CsSrBr3 (Pnma): biaxial strain in the (001) plane required for a target volume per atom

For CsSrBr3 (Pnma), the aim is a volume per atom of 43.885 Å³, within 0.050 Å³, by adjusting the biaxial strain in the (001) plane. Each run is calculated with PBE in CP2K 2026.2. No settings other than 0, +1, +2 and +3 % were accessible to the calculations.

The search starts at 0 %, which gives 42.956 Å³. It is known that stretching a crystal usually gives it more volume. As the current value is too low, the next run uses +2 % and gives 43.597 Å³. A linear estimate from the last two runs puts the target near +2.9 %. The closest setting available is +3 %, which gives 43.866 Å³. The search thus ends after three runs, the target of 43.885 Å³ being met within the tolerance.